Calculations with the unnamed code at the r2SCAN+rVV10 level are used to find the share of Hf replaced by Sn at which HfO2 (P4_2/nmc) has a band gap of 5.2 eV ± 0.2 eV. The permitted settings are 0, 25, 50, 75 and 100 %. No other values can be requested.

A first calculation at 50 % gives 3.8 eV.

This is too low. A single run does not show which direction raises the value, so a second run is made at 100 %. It gives 1.7 eV.

Fitting a straight line to the last two results puts the target near 17 %. The run at 25 %, the closest available setting, gives 4.4 eV.

The last two runs, joined by a straight line, give an estimate of 3 %. At 0 %, the nearest setting available, the result is 5.2 eV.

This value meets the target within the tolerance, and the search is finished after four runs.

The following table lists every run described above, in order of execution.

```
share replaced (%)  band gap (eV)
50                            3.8
100                           1.7
25                            4.4
0                             5.2
```